A crystal among crystals that contain chromium with the target volume per atom

To find which of 12 crystals that contain chromium has a volume per atom within 0.30 Å³ of 11.43 Å³, I calculated the candidates in turn with PBE+U, using VASP.

I already had the mean atomic mass for all of them:

| candidate | structure | mean atomic mass (u) |
|---|---|---|
| NaLi2Cr6O12 | P-3 | 25.8 |
| NbCrO4 | I4_1md | 34.8 |
| V2Cr2O3F9 | C2 | 26.6 |
| ZnCrTl2F7 | Ima2 | 59.9 |
| SrCr3Fe4O12 | Im-3 | 32.9 |
| Na3CrCo2O6 | C2/m | 27.9 |
| Sc2Cr2O7 | I4_1/amd | 27.8 |
| CrTl2FeF7 | Imma | 59.1 |
| K3NaCr2F12 | P-4m2 | 26.2 |
| KCrTl2F6 | Fm-3m | 61.4 |
| VCr2O5 | Cmcm | 29.4 |
| CrGe2Sn7O20 | C2/m | 44.9 |

For crystals that contain chromium, previous results suggest that a higher mean atomic mass tends to mean a larger volume per atom, and I picked candidates accordingly.

First up was KCrTl2F6, at 18.20 Å³.

That was too high. I tried Na3CrCo2O6 next, with a mean atomic mass of 27.9 u, which is lower, and found 10.00 Å³.

From a linear estimate based on the last two results, the target should be near a mean atomic mass of 33.7 u. The closest remaining candidate is SrCr3Fe4O12, at 32.9 u, which gave 10.74 Å³.

The last two points, on a straight line, suggest a mean atomic mass of about 37.6 u. Among those left, NbCrO4 is nearest with 34.8 u. It came out at 11.45 Å³.

That makes this the crystal I was after, matching 11.43 Å³ closely enough.